To find which of 13 crystals of space group Pmmm that contain platinum has a degree of spin polarisation near the Fermi level of 58.02 % within 2.00 %, I calculated the degree of spin polarisation near the Fermi level for one candidate at a time with PBE in VASP.

Earlier calculations give the following volumes per atom for the candidates:

| candidate | volume per atom (Å³) |
|---|---|
| LiFeNiPt | 12.6 |
| CoCuPt2 | 13.7 |
| Co2PdPt | 13.4 |
| NiPdPt2 | 14.5 |
| Fe2NiPt | 12.7 |
| Co2NiPt | 12.3 |
| Fe2CoPt | 12.8 |
| FeNiPtRe | 13.1 |
| FeNiPt2 | 13.7 |
| MnFePd5Pt | 14.9 |
| CoNi2Pt | 12.2 |
| MnNiPdPt | 13.9 |
| CoCuAgPt | 14.3 |

What helps in picking candidates is that, for crystals of space group Pmmm that contain platinum, earlier results mostly pair a larger volume per atom with a lower degree of spin polarisation near the Fermi level.

I started with MnNiPdPt, which gives 8.59 %. We are below the target, so I chose CoNi2Pt, which has a smaller volume per atom (12.2 Å³). The calculation gives 69.14 %. The linear estimate through the last two runs is a volume per atom near 12.5 Å³. The best match left is LiFeNiPt, with 12.6 Å³, giving 61.67 %. Drawing a straight line through the last two points, the target sits near a volume per atom of 12.8 Å³. The closest remaining crystal is Fe2CoPt, at 12.8 Å³, which gives 69.72 %. Contrary to the rule of thumb, Fe2CoPt ends up further from the target, so other things besides the volume per atom matter. To bring the value down, the next candidate needs a larger volume per atom. That is Co2PdPt, with 13.4 Å³, which gives 70.82 %. The result for Co2PdPt moved away from the target. The volume per atom is a guide here, not the whole story. We are above the target, so I chose CoCuPt2, which has a larger volume per atom (13.7 Å³). The calculation gives 57.76 %. So this crystal is the one, found after six runs.